The band gap of AlGaIn4P6 (Cm) as a function of strain along [100] under uniaxial stress

The question is this. At which strain along [100] under uniaxial stress does the band gap of AlGaIn4P6 (Cm) reach 0.78 eV, within 0.01 eV? We answer it with calculations using PBE in CP2K 2026.2. The available settings are limited to -1.5, 0, +1.5 and +3 %. Other settings cannot be computed.

At +1.5 %, the starting point, the value comes out as 0.72 eV. Too low. Since one run gives no direction, the next run is at +3 %, and it yields 0.65 eV.

Following the straight line through the last two runs leads to about +0.2 %. So the next run is at 0 %, which yields 0.78 eV. The result lies within the tolerance, so no further runs are needed.